This search looks for the pressure at which the lattice parameter b of AlGa3As2P2 (Cm) comes to 3.97 Å, within 0.01 Å, using SevenNet-0 in SevenNet. For this question, the workflow performs runs at 0, 1, 2 and 3 GPa and at no intermediate setting.

Starting at 3 GPa, the calculation gives 3.91 Å. The value so far is too low. Since pressure usually shortens the lattice parameters, the search moves to 2 GPa, which gives 3.93 Å. From a linear estimate on the last two points, the target lies at about 0.0 GPa. The run at the nearest setting, 0 GPa, gives 3.97 Å. This lies within the tolerance of the target, so the search ends here.